Aim of these runs: find the thickness of a film with (110) faces at which the band gap of NbNO (I4_1md) comes to 1.74 eV within 0.01 eV. Method: PBE, program: GPAW. The settings available to me are 5.6, 7, 8.4 and 9.7 Å, and no others.

The first setting I try is 7 Å. Result: 1.84 eV. Too high, and the direction is unknown after one run. Second run at 9.7 Å: 1.67 eV. The target lies between the results at 7 Å and 9.7 Å, so I run 8.4 Å next, between the two. Result: 1.74 eV. That is inside the tolerance, and I need no further runs.